# Screening crystals that contain indium for a target volume per atom

The target is a volume per atom of 23.595 Å³, within 0.600 Å³. There are 13 crystals that contain indium to choose from. Each is calculated in turn with LDA in VASP.

The candidates and their known mean atomic masses are listed below.

```
candidate,mean atomic mass (u)
Al2InN3 (P3m1),35.1
In2TeS (Ama2),97.3
CsRbIn2BrCl5 (Imm2),70.5
GaInAsN (R3m),68.4
In3AsP2 (Imm2),80.2
In2Cu2Se3S (C2),78.2
In4AsP3 (Pmm2),78.4
GaInAsP (Pm),72.6
Ga5InBi3As3 (P3m1),109.6
InAu2As (Pmn2_1),145.9
ScInSe2 (I4/mcm),79.4
In3BN4 (P3m1),51.4
In2S3 (I4_1/amd),65.2
```

Among crystals that contain indium, a higher mean atomic mass mostly goes with a larger volume per atom. This follows from earlier results and guides the search. First, In3BN4 is calculated. The result is 12.825 Å³. The value falls short of the target. Ga5InBi3As3, whose mean atomic mass is higher at 109.6 u, is calculated next. It gives 27.202 Å³. The last two results, on a straight line, put the target near 95.0 u in mean atomic mass. The nearest remaining candidate, In2TeS (97.3 u), gives 26.702 Å³. The value exceeds the target. In3AsP2, whose mean atomic mass is lower at 80.2 u, is calculated next. It gives 25.664 Å³. This is too high, so the next candidate has a lower mean atomic mass: CsRbIn2BrCl5, with 70.5 u. It gives 31.119 Å³. This goes against the rule of thumb. CsRbIn2BrCl5 moved the result away from the target, so other factors besides the mean atomic mass matter. The search continues. Since the value is too high, we move to a lower mean atomic mass. The candidate is In2S3 (65.2 u), which gives 23.053 Å³. This is the crystal we were looking for. No more candidates are needed.